The question was which of 11 crystals that contain antimony had a minimum direct gap of 1.795 eV, within 0.050 eV. The minimum direct gap was calculated with r2SCAN in VASP, one candidate at a time. The crystal structures had been relaxed beforehand with PBEsol. Already known for all candidates was the mean atomic mass, as shown in the following table.

\begin{tabular}{lr}
\hline
candidate & mean atomic mass (u) \\
\hline
AlGa3Sb2As2 (P-4m2) & 79 \\
AlGaSbP (R3m) & 62 \\
AlGaSbP (Pm) & 62 \\
BiSb3Te4Se2 (Cm) & 124 \\
AuW2SbO8 (P2) & 68 \\
CaTaSbO6 (F-43m) & 49 \\
Al8SbAs2P5 (R3m) & 40 \\
K2ZrSb2S6 (P-3) & 55 \\
Al2InSb3 (P3m1) & 89 \\
AlInSbP (P-4m2) & 74 \\
Al2Ga2SbAs3 (Fmm2) & 67 \\
\hline
\end{tabular}

Among crystals that contain antimony, a higher mean atomic mass had mostly gone with a smaller minimum direct gap in earlier results. The choice of candidates followed this trend.

Starting with CaTaSbO6, the calculation gave 3.748 eV.

The value lay above the target. The next candidate therefore had a higher mean atomic mass: Al2InSb3, with 89 u, which gave 0.895 eV.

A straight line through the two most recent results met the target at a mean atomic mass of about 76 u. Since AlInSbP came nearest with 74 u, it was taken next and gave 0.550 eV.

For AlInSbP, the value moved away from the target rather than toward it. This showed that the mean atomic mass did not decide everything, and the search was continued. Since the result was too low, the search moved to K2ZrSb2S6, a crystal with a lower mean atomic mass of 55 u. Its value was 1.792 eV.

This result met the target of 1.795 eV within the tolerance, so the crystal sought had been identified after four runs.